At which biaxial strain in the (001) plane does the density of Ge2CO2 (I-4m2) come to 5.185 g/cm³, within 0.004 g/cm³? Calculations with PBE+D3(BJ) in ABINIT 10.8.3 are used to answer this. Calculations are available only at the following settings: -3, -2, -1 and 0 %.

The search starts at 0 %, with a result of 5.159 g/cm³. It is known that stretching a crystal usually lowers its density. As the value was too low, the search moved to -2 %, and the result was 5.213 g/cm³.

From a straight line through the two latest runs, the target lies at about -1.0 %. The nearest setting available is -1 %. It gives 5.183 g/cm³. This meets the target within the tolerance. In total, three runs were needed.

Table of all runs, listed in the order in which they were carried out:

| strain (%) | density (g/cm³) |
|---|---|
| 0 | 5.159 |
| -2 | 5.213 |
| -1 | 5.183 |